The task is to find the pressure at which LaC2 (I4/mmm) has a volume per atom of 15.789 Å³, within 0.090 Å³, using PET-OMat-S calculations in UPET 0.3.1. The calculations can only be run at a fixed set of settings: 0, 4, 8 and 12 GPa.

The first run, at 0 GPa, gives 17.098 Å³.

The result so far is too high, and physics points the way: pressure lowers the volume per atom. Moving accordingly to 8 GPa gives 15.818 Å³.

That is within the tolerance, so the search ends after two runs.